To find the biaxial strain in the (0001) plane that brings the density of Bi2Te (P-3m1) to 8.441 g/cm³ (within 0.008 g/cm³), I ran a series of PBE calculations in the unnamed plane-wave code. Runs are only possible at -0.75, 0, +0.75 and +1.5 %, so I'll stick to those.

At 0 % the first calculation gives 8.509 g/cm³. The result so far is too high, and stretching a crystal usually lowers its density. That points to +1.5 %, and the run there gave 8.423 g/cm³. The results at 0 % and +1.5 % are on either side of the target, so I picked +0.75 % in between and got 8.463 g/cm³. Neither +0.75 % nor +1.5 % is within the tolerance, although 8.441 g/cm³ lies between their results and there is no setting in between. +1.5 % is the closest, giving 8.423 g/cm³. Linear interpolation gives about +1.16 % for the target.